Which of 11 crystals that contain thallium has a minimum direct gap of 2.9 eV, within 0.1 eV? We answer this by calculating the minimum direct gap of one candidate after another with G0W0@PBEsol in VASP. The calculations start from structures previously relaxed with PBEsol.

The candidates and their known mean atomic mass are as follows.

```
candidate          mean atomic mass (u)
NaTlGeF6 (F-43m)                   46.0
Tl3AsSe3 (R3m)                    132.1
TlBiS2 (R-3m)                     119.4
Tl2Ge2I3Br3 (Cm)                  117.4
TlCl (rock salt)                  119.9
ScTlS2 (P6_3/mmc)                  78.4
Tl3AsSe2S (Cm)                    125.4
Ti2AlTlS6 (Pmm2)                   51.9
Tl3SbS3 (R3m)                     118.7
Tl3SbTe3 (R3m)                    159.7
YTlSe2 (R-3m)                     112.8
```

The choice of candidates follows a trend from earlier results for crystals that contain thallium: a higher mean atomic mass mostly comes with a smaller minimum direct gap.

Tl3SbTe3 is calculated first and gives a minimum direct gap of 0.5 eV.

To raise the result, we select Tl3AsSe2S, with a lower mean atomic mass of 125.4 u. Its value is 0.8 eV.

Being below the target, the result calls for a lower mean atomic mass. The next candidate, ScTlS2 at 78.4 u, gives 2.9 eV.

It is the crystal that was looked for, and the search ends here.